Which of 8 crystals of space group P3m1 has a density of 5.44 g/cm³, within 0.10 g/cm³? We calculate the density with PBEsol in the unnamed plane-wave code, one candidate after another.

The mean atomic mass of each candidate is already known and appears in the following table.

```json
[
  {"candidate": "AlCuPt2", "mean atomic mass (u)": 120.2},
  {"candidate": "GaAs2N3", "mean atomic mass (u)": 43.6},
  {"candidate": "Al3NiCu", "mean atomic mass (u)": 40.6},
  {"candidate": "MgCd5S6", "mean atomic mass (u)": 64.9},
  {"candidate": "RuMoSiC", "mean atomic mass (u)": 59.3},
  {"candidate": "BeCdHgSe3", "mean atomic mass (u)": 93.2},
  {"candidate": "BeCd2Se3", "mean atomic mass (u)": 78.5},
  {"candidate": "GeSn2C", "mean atomic mass (u)": 80.5}
]
```

Earlier results for crystals of space group P3m1 show that those with a higher mean atomic mass mostly have a higher density. This guides the choice of candidates.

1. The first candidate is BeCdHgSe3, and its density comes out as 6.35 g/cm³.
2. The value exceeds the target, so we move to GeSn2C, whose mean atomic mass of 80.5 u is lower. It gives 6.16 g/cm³.
3. This is too high, so we turn to a crystal with a lower mean atomic mass: BeCd2Se3, with 78.5 u, which gives 5.39 g/cm³.

With this value within the tolerance, the search has found its crystal after three runs.